# Selecting among crystals of space group Imm2 that contain phosphorus by Debye temperature

The task is to find, among 16 crystals of space group Imm2 that contain phosphorus, a crystal whose Debye temperature is 466.1 K within 40.0 K. Each candidate is calculated in turn with PET-OMAD-S, using UPET. The mean atomic mass of each candidate is already known and is listed below.

```
candidate   mean atomic mass (u)
Al2InAsP2                  50.94
In3As2P                    87.55
B3PN2                      15.24
B3P2N                      18.06
Ga3SbAsP                   72.80
Ga2In3As4P                 81.46
Al5AsP4                    33.37
Al3PN2                     23.32
Al3SbAsP                   51.43
In3SbAsP                   95.35
AlB2P3                     23.59
B3SbAsP                    43.35
Ga3AsP2                    57.67
In2BAsP2                   62.89
Al2GaP2N                   33.27
Al2BP3                     26.28
```

For crystals of space group Imm2 that contain phosphorus, earlier results link mean atomic mass and Debye temperature: where the mean atomic mass is higher, the Debye temperature is mostly lower. This trend guides the choice.

We start with Ga3SbAsP and obtain 302.2 K. The result is too low. With a lower mean atomic mass of 57.67 u, Ga3AsP2 is next and gives 365.4 K. A straight line through the last two points reaches the target at a mean atomic mass near 33.56 u. Closest among the rest is Al5AsP4, with 33.37 u, giving 473.7 K. This is the crystal sought. It was found after three runs.